Progress on finding a wanted density of states near the Fermi level among crystals that contain iridium

This report follows a search among 13 crystals that contain iridium. The target is a density of states near the Fermi level of 0.468 states/eV per atom within 0.030 states/eV per atom, and we calculate each candidate with PBE in CP2K. We relax the crystal structures with PBEsol before these calculations.

Each candidate comes with a known mean atomic mass, listed below.

| candidate | structure | mean atomic mass (u) |
|---|---|---|
| VNi2Ir3SiGe2 | Pm | 102.04 |
| PtIr3 | Imm2 | 192.94 |
| Pd2Ir2SiGe | P-6m2 | 116.33 |
| TaCo4Ir2W | Amm2 | 123.12 |
| Cu5Ir | C2/m | 84.99 |
| Ga6AgIr | P-6m2 | 89.80 |
| AgIrW2 | Pmm2 | 166.94 |
| PtIrSi2 | Pmn2_1 | 110.87 |
| Cu5AgPtIr | Pmm2 | 101.61 |
| Ir3Ru4 | R-3m | 140.13 |
| Ir2RuW | Pmm2 | 167.34 |
| Li2GaIr | F-43m | 68.96 |
| Co2IrSi6 | P-3m1 | 53.18 |

The choice follows a trend from earlier results for crystals that contain iridium: where the mean atomic mass is higher, the density of states near the Fermi level is mostly higher.

We start with Ga6AgIr, which gives 0.395 states/eV per atom. The result is too low, so we move to a crystal with a higher mean atomic mass: VNi2Ir3SiGe2, with 102.04 u. It gives 0.611 states/eV per atom. A linear estimate from the last two results suggests a mean atomic mass of roughly 93.94 u. The closest remaining candidate is Cu5AgPtIr, with 101.61 u, whose calculation yielded 0.454 states/eV per atom. This is the crystal in question, and the search ends after three runs.